The search covers 16 crystals of space group I-4m2, with a target effective electron mass of 0.048 mₑ and a tolerance of 0.010 mₑ. Calculations are made with PBEsol in Quantum ESPRESSO 7.5, one candidate at a time. From previous calculations, the band gap is available for each candidate. These values are given below.

```
candidate    band gap (eV)
Ga3AsP2              1.272
Ga3SbP2              0.451
MgCd2Se3             1.052
Al4GaSb2As3          0.657
Mg4CdO5              1.793
Al5In2As7            1.020
Mg3Be2Se4S           2.617
Al2InSb2As           0.354
KScAg4O4             1.082
MgZn2O3              1.405
AlGa2SbP2            0.489
ScAl2N3              2.360
La3Ti2N3O4           0.945
Mg3Hg2Te5            0.654
ZnCd2Te3             0.739
Cd3SeS2              0.738
```

Among crystals of space group I-4m2, a larger band gap has mostly been found together with a larger effective electron mass in earlier calculations, and the search is guided accordingly.

The first candidate is Cd3SeS2, with an effective electron mass of 0.084 mₑ.

Too high. A smaller band gap is chosen next, that of AlGa2SbP2 (0.489 eV), which yields 0.103 mₑ.

The value for AlGa2SbP2 departs from the target despite the rule of thumb, indicating that the band gap is not decisive by itself. The search proceeds. Since the value is too high, Al2InSb2As is calculated next for its smaller band gap of 0.354 eV. The result is 0.045 mₑ.

This matches 0.048 mₑ within the tolerance, so the search is concluded with this crystal.